## Finding the biaxial strain in the (0001) plane that gives LaYH6O6 (P-6) a set strain normal to the plane

At which biaxial strain in the (0001) plane would the strain normal to the plane of LaYH6O6 (P-6) come to -0.7 %, within 0.2 %? We answered this with r2SCAN runs in VASP. Runs were possible only at -2.4, -1.2, +1.2 and +2.4 %.

The first run, at -1.2 %, gave 0.9 %.

So far the value had been too high. As a crystal that is stretched in a plane usually gets thinner across it, the search continued at +1.2 %, where the result was -0.8 %.

It was within the tolerance, so the search stopped there.

By interpolation, the setting for exactly -0.7 % was about +1.06 %.